**Matching a target density within crystals that contain silicon**

To find which of 11 crystals that contain silicon has a density of 5.3 g/cm³ within 0.3 g/cm³, candidates are calculated one at a time with r2SCAN in the unnamed code.

For each candidate, the mean atomic mass is already known:

| candidate | mean atomic mass (u) |
|---|---|
| MoSiGe (P4/nmm) | 65.55 |
| W4SiGe5 (Imm2) | 112.66 |
| Si2GeSn (P4/mmm) | 61.88 |
| HfTiSi2S8 (I-4m2) | 44.92 |
| Zr3Mn3Ir3SiGe2 (Imm2) | 99.04 |
| Sc2AlSi2 (Immm) | 34.61 |
| La2NiSiSe6 (P4/mmm) | 83.84 |
| AuSi2P3 (Imm2) | 57.68 |
| WSi2 (P6_422) | 80.00 |
| MgTa2SiO8 (P2) | 45.19 |
| Ni3PtSiGe3 (Pm) | 77.14 |

For crystals that contain silicon, earlier results suggest that the density is mostly higher where the mean atomic mass is higher. The choice of candidates follows this trend. The search starts with MoSiGe, whose density comes out as 7.7 g/cm³. Since the value is too high, the search turns to a lower mean atomic mass, choosing HfTiSi2S8 (44.92 u). It gives 3.7 g/cm³. By a linear estimate from the last two results, the target lies near a mean atomic mass of 53.17 u. The closest remaining candidate is AuSi2P3 (57.68 u), which gives 5.0 g/cm³. Since the value is within the tolerance, this crystal is the answer, and no further crystals need to be checked.